This part concerns Si7GeC6 (R3m). Using rev-vdW-DF2 calculations in CP2K 2026.2, I search for the pressure at which its lattice parameter a is 3.062 Å, give or take 0.002 Å. For this question I am limited to the settings 0, 1.5, 3 and 6 GPa, and I cannot place runs between them.

At 6 GPa I get 3.038 Å.

The value so far was too low. Since pressure usually shortens the lattice parameters, I moved to 1.5 GPa, on the side this points to, and obtained 3.062 Å.

That is close enough to the target of 3.062 Å, and the search ends here.